**Finding a crystal with a specified formation energy among crystals that contain gallium**

Among 11 crystals that contain gallium, we seek one with a formation energy of -2.098 eV/atom within 0.100 eV/atom. The calculations use MACE-MPA-0+D3(BJ) as implemented in MACE 0.3.16, one candidate at a time. The following table lists the mean nearest-neighbour distance of every candidate from earlier calculations.

```
candidate           mean nearest-neighbour distance (Å)
Zn2AlGaIn2O8 (R3m)                                1.977
GaIn3Cd2O8 (R-3m)                                 2.112
LuAl2GaO6 (R3)                                    1.918
Ga4In3Sb4As3 (R3m)                                2.598
Ga2O3 (C2/m)                                      1.876
Ga2InAs3 (C222_1)                                 2.500
AlGa2In2Sb5 (R3m)                                 2.700
ZnGa2S4 (I-42m)                                   2.308
Al2GaInN4 (Pmm2)                                  1.935
AlGa5Sb2As4 (P1)                                  2.489
GdGaO3 (R3c)                                      2.026
```

Earlier results for crystals that contain gallium show that a larger mean nearest-neighbour distance mostly goes with a higher formation energy. This trend guides the choice of candidates.

The search begins with Al2GaInN4. Its formation energy is -0.913 eV/atom. This exceeds the target. The next candidate has a smaller mean nearest-neighbour distance. We choose Ga2O3, with 1.876 Å, which yields -2.091 eV/atom. With this result inside the tolerance, the search identifies this crystal and stops.